### Which thickness of a film with (101) faces puts the mean nearest-neighbour distance of Zr2Ni (I4/mcm) where I want it

Goal: a mean nearest-neighbour distance of 2.6427 Å for Zr2Ni (I4/mcm), within 0.0060 Å, by tuning the thickness of a film with (101) faces. Calculations: PBE in GPAW 26.7.0. For this, I am restricted to runs at 4.1, 6.1, 8.2 and 10.2 Å.

Starting at 8.2 Å, I get 2.6181 Å.

Too low. With a single point I cannot tell the direction, so I tried 4.1 Å as well and got 2.5180 Å.

Further from the target than before. On the other side, 10.2 Å gives 2.6393 Å.

Good enough: the result is within tolerance, and I made three runs in total.